# A search for a target density of ScGaCu2O4 (P312) by adjusting the biaxial strain in the (0001) plane

Using PBEsol in VASP, we search for the biaxial strain in the (0001) plane that gives ScGaCu2O4 (P312) a density of 5.14 g/cm³, within 0.02 g/cm³. At settings other than -1.5, 0, +1.5 and +3 %, no runs could be done.

The first run, at 0 %, gives 5.38 g/cm³. Up to this point the value was too high. It is known that stretching a crystal usually lowers its density, so the search moved to +3 % and obtained 5.15 g/cm³. The result lies close enough to 5.14 g/cm³ to count as a match, and the search stopped here.